At which biaxial strain in the (0001) plane does the mean nearest-neighbour distance of Ga3NO3 (P6_3/m) reach 1.8520 Å, within 0.0007 Å? This is answered with PBEsol calculations in VASP. Possible runs are restricted to the settings -0.5, 0, +0.5 and +1 %.

Run 1 is at 0 %. It gives 1.8537 Å.

So far the result is too high. From physics we know that stretching a crystal usually moves its atoms apart. Following that, the next run is at -0.5 %, which gives 1.8502 Å. Settings -0.5 % and 0 % are neighbours, and their results bracket 1.8520 Å. Neither is close enough. The nearest result comes from 0 % (1.8537 Å). Linear interpolation puts the target near -0.24 %.